Matching a wanted maximum zone-centre phonon frequency without LO shift among crystals that contain tin

Among 14 crystals that contain tin, we look for one whose maximum zone-centre phonon frequency without LO shift is 141.1 cm⁻¹, give or take 10.0 cm⁻¹, using LDA in GPAW 26.7.0 to calculate one candidate after another. What is known in advance is the mean atomic mass of each candidate, given in the following table.

| candidate | structure | mean atomic mass (u) |
|---|---|---|
| SnO2 | I4_1/amd | 50.24 |
| NiCuSn | I4/mmm | 80.32 |
| Ge3Sn | P3m1 | 84.15 |
| SnPbSe2 | R-3m | 120.96 |
| LiMgPdSn | F-43m | 64.09 |
| Cd2AgSn | F-43m | 112.85 |
| Si2Ge3Sn | P3m1 | 65.46 |
| RhSn | NiAs type | 110.81 |
| Si2Ge3Sn | Imm2 | 65.46 |
| BaSnS2 | R-3m | 80.04 |
| Si3Ge4Sn | P-43m | 61.69 |
| HfPtSn | half-Heusler | 164.09 |
| Mg2Sn | antifluorite | 55.77 |
| AuSn2 | fluorite | 144.80 |

The search is guided by earlier results for crystals that contain tin, in which a higher mean atomic mass usually came with a lower maximum zone-centre phonon frequency without LO shift.

The search starts with LiMgPdSn, whose maximum zone-centre phonon frequency without LO shift turns out to be 356.3 cm⁻¹. The result lies above the target. We move to a crystal with a higher mean atomic mass, RhSn (110.81 u), and get 213.8 cm⁻¹. The last two results, taken along a straight line, suggest a mean atomic mass of about 134.65 u. Among the remaining candidates, AuSn2 with 144.80 u lies closest. Its result is 109.4 cm⁻¹. A straight line through the last two results puts the target at a mean atomic mass of about 134.48 u. Of the crystals left, SnPbSe2 comes nearest, at 120.96 u, and gives 145.4 cm⁻¹. This crystal meets the target, and the search stops here.